**Value of share of Zn replaced by Mg giving a required density for ZnCdTe2 (P-4m2)**

The density of ZnCdTe2 (P-4m2) is to reach 5.023 g/cm³, within 0.050 g/cm³, by choice of the share of Zn replaced by Mg. Runs use PET-OMAD-S+D3(BJ) in UPET 0.3.1. Runs are possible only at the following settings: 0, 25, 50, 75 and 100 %.

The search starts at 25 %, with a result of 5.755 g/cm³. Too high, with no direction known from one run. A second run at 50 % yields 5.496 g/cm³.

The last two runs, joined by a straight line, put the target at about 96 %. The run at 100 %, nearest available, gives 5.005 g/cm³. The result is within the tolerance, and the search stops.